Consider 14 crystals that contain cobalt. Using PBE in VASP, we calculate the density of states near the Fermi level candidate by candidate until one reaches 0.46 states/eV per atom within 0.04 states/eV per atom.

We start from what earlier calculations have already established, namely the mean nearest-neighbour distance of each candidate, given in the table that follows.

| candidate | structure | mean nearest-neighbour distance (Å) |
|---|---|---|
| Al5Co | P4/mmm | 2.639 |
| FeCoNiPb | F-43m | 2.649 |
| LaCo2SiGe | I4mm | 2.477 |
| AlCoCuIr | F-43m | 2.545 |
| CoMoSi | half-Heusler | 2.402 |
| Co2PtSi6 | Immm | 2.345 |
| MnCoNi6 | Pmm2 | 2.474 |
| Co3Ni3Ru2 | P4mm | 2.532 |
| Fe7Co | Cmmm | 2.450 |
| ZrCo2Si6 | I4/mmm | 2.375 |
| CoNi2Pd | Cmmm | 2.577 |
| TiAlCo | P3m1 | 2.475 |
| Co6WMo | P-6m2 | 2.496 |
| CoIrSi4 | P4/mmm | 2.352 |

Earlier results give a useful hint here. For crystals that contain cobalt, a larger mean nearest-neighbour distance mostly goes together with a higher density of states near the Fermi level, so we can use the mean nearest-neighbour distance of each candidate to guide the choice.

1. For Co2PtSi6, our first candidate, the result is 0.30 states/eV per atom.
2. The value lies below the target, so the next candidate should have a larger mean nearest-neighbour distance. We take ZrCo2Si6, with 2.375 Å, and obtain 0.46 states/eV per atom.

This is the crystal we were looking for, and it took two runs to find it.